Which of 12 crystals that contain silver has a bulk modulus of 108.9 GPa, within 3.0 GPa? To answer this, we run PBEsol calculations in VASP, one candidate at a time. The table below lists the formation energy for each candidate, taken from earlier calculations.

| candidate | formation energy (eV/atom) |
|---|---|
| Na2AgI3 (P-3m1) | −1.030 |
| NaGa2AgTe4 (I-4) | −0.352 |
| ZnAg (CsCl type) | −0.062 |
| YAg2P2 (I4/mmm) | −0.505 |
| Mg2AgAu (P4/mmm) | −0.436 |
| Mg2AlAgSe4 (I-42m) | −0.898 |
| NiAg5Sn2 (Pmm2) | −0.010 |
| ZnAg2SiS4 (I-4) | −0.512 |
| AlAg (WC type) | −0.082 |
| ScAg (CsCl type) | −0.300 |
| LiAgH2 (R-3m) | −0.143 |
| Zn2AlAgTe4 (I-42m) | −0.344 |

For crystals that contain silver, earlier results link a higher formation energy to a higher bulk modulus in most cases, and this guides the choice.

The search opens with ZnAg2SiS4, which gives 73.8 GPa. This is below the target, so we pick a crystal with a higher formation energy next: LiAgH2, with a formation energy of −0.143 eV/atom. It gives 40.2 GPa. With LiAgH2, the result moves the wrong way, contrary to the rule of thumb. This shows that more than the formation energy matters, so we keep searching. Since the last value is too low, the next candidate is NiAg5Sn2, with a higher formation energy of −0.010 eV/atom. We obtain 110.0 GPa. This matches 108.9 GPa within the tolerance, so the search ends here after three runs.